Target: a density of 7.08 g/cm³ ± 0.01 g/cm³ for ZrAg2WS4 (P3m1), by adjusting the pressure. Calculations: PET-OMat-S+D3(BJ), UPET 0.3.1. Runs are restricted to 0, 0.5, 1 and 1.5 GPa, and no other settings can be requested.

At 0 GPa, the calculation gives 6.95 g/cm³. So far the result is too low. It is known that pressure raises the density, so 1 GPa is the next setting to try. It gives 7.08 g/cm³. This is within the tolerance, so the search ends.